This entry searches 10 films that contain cadmium for an ionisation energy of 5.37 eV within 0.03 eV, calculating one candidate at a time by PBEsol in the unnamed plane-wave code.

The following table collects the mean nearest-neighbour distances of the candidates, taken from earlier calculations.

```
candidate          crystal structure                    film  mean nearest-neighbour distance (Å)
Be3CdSeS3(11-20)                 R3m                   9.0 Å                               2.1442
ZnCdSe2(11-20)                  P3m1                  10.3 Å                               2.4601
HgCdTe2(11-20)                  P3m1                   9.2 Å                               2.7607
MgZnCd2S4(11-20)                P3m1                  10.0 Å                               2.3889
Zn2CdHgS4(11-20)                P3m1                   3.9 Å                               2.2919
Cd2TeSe(110)                       –  9 Å, Se at the surface                               2.6557
CdHgTeSe(11-20)                  R3m                   6.7 Å                               2.6453
Cd4Se3S(010)                      Cm                   6.4 Å                               2.5387
Mg2CdHgTe4(11-20)               P3m1                  11.4 Å                               2.7589
ZnCdHg4Se6(010)                   Cm                  12.8 Å                               2.5396
```

Earlier results for films that contain cadmium show that those with a larger mean nearest-neighbour distance mostly have a lower ionisation energy, and I use this to guide the choice.

1. A first calculation, for Be3CdSeS3(11-20), gives an ionisation energy of 5.41 eV.
2. The value exceeds the target. Next comes Zn2CdHgS4(11-20), with a larger mean nearest-neighbour distance of 2.2919 Å, and it gives 6.14 eV.
3. This goes against the rule: Zn2CdHgS4(11-20) lies further from the target than before. So mean nearest-neighbour distance alone does not settle the matter, and I continue. To bring the value down I take Mg2CdHgTe4(11-20), whose mean nearest-neighbour distance of 2.7589 Å is larger. It yields 5.36 eV.

This crystal fits 5.37 eV, and it ends the search after three runs.